At which pressure does the volume per atom of MgZn2SeS2 (P3m1) reach 20.44 Å³, within 0.05 Å³? Calculations with PBEsol in SIESTA answer this. We are restricted to runs at 0, 1, 2, 3 and 4 GPa.

The search begins with a run at 0 GPa, which gives 21.36 Å³. It is known that pressure lowers the volume per atom. Since the value so far is too high, this points the search toward 2 GPa, and that setting gives 20.80 Å³. The linear estimate from the last two runs is about 3.3 GPa. The closest setting we can use is 3 GPa, and there the result is 20.53 Å³. The result improved without reaching the target. Continuing in the same direction to 4 GPa yields 20.29 Å³. The closest result is the one for 3 GPa, at 20.53 Å³, but it is still outside the tolerance. The target of 20.44 Å³ lies between the results for the neighbouring settings 3 GPa and 4 GPa, and a straight line between those two results reaches it at about 3.4 GPa.